### Effect of pressure on the mean nearest-neighbour distance of ZrHfO4 (Pc)

Target: a mean nearest-neighbour distance of 2.0632 Å for ZrHfO4 (Pc), within 0.0020 Å. Setting varied: pressure. Method: PBE in CP2K. For this question, the choice is limited to 0, 4, 8, 12 and 16 GPa, since those are the only settings at which runs are possible.

We start at 0 GPa. This gives 2.0819 Å. At this point the result is too high. It is known that pressure usually brings the atoms closer together. Following that, the next run uses 4 GPa, and the value there is 2.0748 Å.

Fitting a straight line to the last two runs gives about 10.5 GPa. The nearest available setting, 12 GPa, yields 2.0482 Å. Drawing a straight line through the last two results, the target falls at about 7.5 GPa. The nearest setting we can use is 8 GPa. It gives 2.0626 Å. That meets the target within the tolerance, which ends the search after four runs.